This entry records a search among 14 crystals that contain hafnium for one with a mean nearest-neighbour distance of 2.293 Å, within 0.040 Å. Candidates are calculated one after another with AM05, using SIESTA. The mean atomic mass of each candidate is already known and is listed below.

```
candidate      structure  mean atomic mass (u)
HfSi4Ge4C            R3m                    59
Hf2Hg             I4/mmm                   186
ZrHfSiGe          P4/mmm                    93
ZrHfSiC           P4/mmm                    77
ZrHfCN             P-6m2                    74
ZrHfSiGeO8           I-4                    42
Y2Hf2O7             C2/m                    59
Hf4CN              I-4m2                   123
HfPtGe      half-Heusler                   149
Zr2HfGeO8             Cm                    47
ZrHfO4              R-3m                    56
HfSF2             P4/mmm                    62
HfO2              rutile                    70
HfSiO4             F-43m                    45
```

In earlier results for crystals that contain hafnium, those with a higher mean atomic mass have mostly had a larger mean nearest-neighbour distance. This trend, which holds for crystals that contain hafnium, is used to guide the choice. The search starts with Hf2Hg, which gives 2.993 Å. The result exceeds the target, so a crystal with a lower mean atomic mass is needed. ZrHfSiGe, with 93 u, gives 2.676 Å. The value is above the target. The next candidate has a lower mean atomic mass: Zr2HfGeO8, at 47 u, which gives 1.992 Å. A linear estimate from the last two results points to a mean atomic mass of roughly 67 u. The closest remaining candidate is HfO2, at 70 u, which gives 2.080 Å. The result falls short of the target, so a crystal with a higher mean atomic mass is needed. ZrHfSiC, with 77 u, gives 2.496 Å. This is too high, so a crystal with a lower mean atomic mass is tried next: ZrHfCN, whose mean atomic mass is 74 u. It gives 2.272 Å. This is the crystal being sought, so the search ends here.